# Finding the biaxial strain in the (11-20) plane that gives Mg3Zn5O8 (P3m1) the mean nearest-neighbour distance we want

This example shows how to search for the biaxial strain in the (11-20) plane that brings the mean nearest-neighbour distance of Mg3Zn5O8 (P3m1) to 1.968 Å, within 0.001 Å. Each run is a PBEsol calculation in VASP 6.6.1. Runs are possible at -1, 0, +1 and +2 %, and at no other settings in between or beyond these.

At 0 %, the first run comes out at 1.973 Å. At the moment the value is too high. It helps to recall that stretching a crystal usually moves its atoms apart. Following this, we choose -1 %, and the result is 1.967 Å. The result is close enough to the target value of 1.968 Å, so no further runs are needed. For the record, interpolation between the runs puts exactly 1.968 Å at about -0.83 %.